The question taken up next concerns MnSnCl6 (R3): which biaxial strain in the (0001) plane gives it a density of 3.08 g/cm³, to within 0.01 g/cm³? It is settled by calculations with rev-vdW-DF2 in VASP. Calculations are available at 0, +1, +2 and +3 % and at no other settings.

We begin at 0 %, where the calculation yields 3.18 g/cm³. So far the result is too high. It is known that stretching a crystal usually lowers its density, and this points the search toward +1 %. The value there is 3.13 g/cm³.

A linear estimate from the last two results puts the target near +2.0 %. The closest setting that can be used is +2 %, where the result is 3.08 g/cm³. The target of 3.08 g/cm³ is thereby met within the tolerance, after three runs in all.